The question to be answered is at which strain along [010] under uniaxial stress the mean nearest-neighbour distance of Ga4In4As3P5 (Cm) reaches 2.4696 Å, within 0.0005 Å. It is answered by calculations with PBE in VASP. The settings at which a calculation may be performed are restricted to -0.8, 0, +0.8 and +1.6 %.

A starting value of 2.4732 Å is obtained at +0.8 %. It is known that stretching a crystal usually moves its atoms apart. With the current value too high, the setting is therefore moved to 0 %, and 2.4694 Å is obtained. The target of 2.4696 Å is thus met within the tolerance, and the search is complete after two runs. Interpolation between the calculated points places exactly 2.4696 Å at roughly +0.042 %.